The Debye temperature was to come to 324.4 K, within 30.0 K, for one of 10 crystals that contain boron. The candidates were calculated singly with r2SCAN in the unnamed code.

Earlier calculations had already given the mean nearest-neighbour distance of every candidate. These values are listed below.

```
candidate,structure,mean nearest-neighbour distance (Å)
MoB2,P6/mmm,1.964
AlGaBSb3,Imm2,2.506
ThWB4,Cmmm,2.060
ZrHfSiB,P4/mmm,2.565
AlB2SbP2,P3m1,2.130
GaAg2BTe4,I-4,2.464
ThVB4,Cmmm,2.028
VCrB4,Pmma,1.904
GaBSb2,P3m1,2.406
VB2,P6/mmm,1.912
```

For crystals that contain boron, a larger mean nearest-neighbour distance had mostly gone with a lower Debye temperature in earlier results, and this was used to decide which candidate to try. The search began with GaAg2BTe4, which gave 203.1 K. Since the value fell short of the target, GaBSb2, with its smaller mean nearest-neighbour distance of 2.406 Å, was taken next, giving 327.8 K. This crystal met the target within the tolerance, so the search ended here.